For Y2ScAlN4 (R-3m), we search for the biaxial strain in the (10-10) plane that gives a density of 5.074 g/cm³ within 0.005 g/cm³. The calculations use PBE in the unnamed plane-wave code. Calculations are possible at 0, +0.5, +1 and +1.5 % and at no intermediate or further settings.

The search begins at +0.5 %, where the result is 5.106 g/cm³. The value so far is too high. Since stretching a crystal usually lowers its density, the next run moves to +1 %, which gives 5.073 g/cm³. The result meets the target within the tolerance, and the search stops after two runs.